Among 11 crystals of four elements, we look for a formation energy of −1.4108 eV/atom. A deviation of up to 0.1000 eV/atom is accepted. Candidates are calculated one by one with PBEsol, using VASP.

Earlier calculations give the mean nearest-neighbour distance of each candidate:

```
candidate,mean nearest-neighbour distance (Å)
Sn4BS2N (P-3m1),2.529
Na2CaZrO4 (P1),2.185
Ca3Zr3In2C2 (P-4m2),2.512
NaAgB2Se4 (I422),2.256
YSc2InN4 (Pmm2),2.260
Ga2InBiAs2 (P3m1),2.519
Zr2HfTiN4 (Cccm),2.201
Ba2SrNb3O9 (Cmmm),2.191
Nb2Sn2Pb4O13 (Imm2),2.068
La6In2CN (Fm-3m),2.767
Li2Ga2SnAs (P3m1),2.714
```

In crystals of four elements, mean nearest-neighbour distance and formation energy mostly rise together: a larger mean nearest-neighbour distance goes with a higher formation energy. Earlier results show this, and we use it here.

The first candidate is Ga2InBiAs2. Its formation energy comes out at −0.1180 eV/atom. Too high. We move to a smaller mean nearest-neighbour distance and pick YSc2InN4, whose mean nearest-neighbour distance is 2.260 Å. This gives −1.4295 eV/atom. The target of −1.4108 eV/atom is met by YSc2InN4, with −1.4295 eV/atom.